# On the biaxial strain in the (001) plane required for a prescribed volume per atom of NiBiO3 (Pnma)

For NiBiO3 (Pnma), the biaxial strain in the (001) plane is sought that yields a volume per atom of 10.771 Å³, with a tolerance of 0.010 Å³. Answers are obtained from LDA calculations carried out with VASP. Runs could be performed exclusively at 0, +1, +2 and +3 %, and no intermediate settings were considered.

The first run, at 0 %, gives 10.685 Å³.

The value obtained so far is too low. Since stretching a crystal usually gives it more volume, the next run used +2 %, which gave 10.851 Å³.

A linear estimate from the last two runs gives about +1.0 %. The nearest setting that can be used is +1 %, yielding 10.766 Å³.

This value lies within the tolerance, and the search therefore ends after three runs.